Control of the band gap of LaSc2SbO6 (R32) by the pressure

Calculations with PBEsol in VASP 6.6.1 locate the pressure at which the band gap of LaSc2SbO6 (R32) comes to 0.977 eV, accepting a deviation of 0.007 eV. We compute this quantity only at 0, 4, 8, 12 and 16 GPa.

The search begins at 0 GPa, which yields 1.111 eV. The search starts at one end of the range, where the value turns out too high. The remaining settings all lie on one side, and the run with 8 GPa returns 1.049 eV. The straight line through the two most recent points crosses the target at roughly 17.3 GPa. Running at 16 GPa, as close as the settings allow, gives 0.975 eV. The result meets the tolerance, and no further runs are needed.

The table below lists all runs described above in the order in which we performed them.

```json
[
  {"pressure (GPa)": 0, "band gap (eV)": 1.111},
  {"pressure (GPa)": 8, "band gap (eV)": 1.049},
  {"pressure (GPa)": 16, "band gap (eV)": 0.975}
]
```